Screening crystals of space group R3 by minimum direct gap

The target is a minimum direct gap of 1.26 eV, within 0.03 eV, and the candidates are 9 crystals of space group R3. Calculations with rVV10 in the unnamed plane-wave code are run for one of them at a time.

For each candidate the formation energy is known from earlier calculations, and the values are as follows.

| candidate | formation energy (eV/atom) |
|---|---|
| Cd2AsPSe6 | −0.230 |
| GaAsP2Se6 | −0.087 |
| Sn3SeS5 | −0.462 |
| GaAsP2S6 | −0.288 |
| PtIClO8 | 0.024 |
| Zr3SeS5 | −1.638 |
| Hf3SeS5 | −1.627 |
| Mo3Te5Se | −0.163 |
| GaAsP2Te6 | 0.076 |

Among crystals of space group R3, a higher formation energy has mostly gone with a smaller minimum direct gap in earlier results. We use this to decide which candidate to try.

First we calculate GaAsP2Te6 and obtain 0.50 eV. Too low. The next candidate, Hf3SeS5, has a lower formation energy of −1.627 eV/atom and gives 1.46 eV. That is too high, so we turn to a crystal with a higher formation energy: GaAsP2S6, whose formation energy is −0.288 eV/atom. It gives 1.26 eV. This crystal satisfies the requirement, and we can stop after three runs.